Calculations with PBE+D3(BJ) in VASP were used to find the biaxial strain in the (0001) plane at which the minimum direct gap of W3MoS8 (P-6m2) came to 1.41 eV, to within 0.01 eV. Runs were available for 0, +0.75, +1.5 and +2.25 %, and only for these.

Starting at 0 %, the calculation returned 1.50 eV. With the first run at the end of the range and its value too high, only one direction was left to search. The run at +0.75 % followed and returned 1.41 eV. The result lay within the tolerance of the target, so no further runs were made.